### Searching crystals that contain barium for a given Debye temperature

Among 9 crystals that contain barium, we are looking for one with a Debye temperature of 243 K, within 10 K. We compute the Debye temperature for one crystal after another, using PBE in SIESTA. Here is the mean nearest-neighbour distance for each candidate, known from earlier calculations:

| candidate | structure | mean nearest-neighbour distance (Å) |
|---|---|---|
| BaCd2P2 | P-3m1 | 2.80 |
| BaCd2Sb2 | P-3m1 | 3.04 |
| BaCd2As2 | P-3m1 | 2.88 |
| BaS | rock salt | 3.22 |
| BaI2 | fluorite | 3.61 |
| BaPdO2 | P4/mmm | 2.27 |
| Ba2LuNbO6 | Fm-3m | 2.23 |
| Ba2NbAlO6 | Fm-3m | 2.17 |
| Ba4Sr | I4/m | 4.15 |

We can use a trend from earlier results: among crystals that contain barium, when the mean nearest-neighbour distance goes up, the Debye temperature mostly goes down. So when the Debye temperature should be lower, we pick a candidate whose mean nearest-neighbour distance is larger.

Our first choice is Ba2NbAlO6, and we get 561 K.

The result exceeds the target. The next choice, BaI2, has a larger mean nearest-neighbour distance of 3.61 Å and gives 116 K.

Linearly, the last two results point to a mean nearest-neighbour distance near 3.20 Å. The closest candidate still open is BaS at 3.22 Å, which gives 253 K.

So BaS is our crystal, with 253 K, close enough to 243 K. We needed three runs.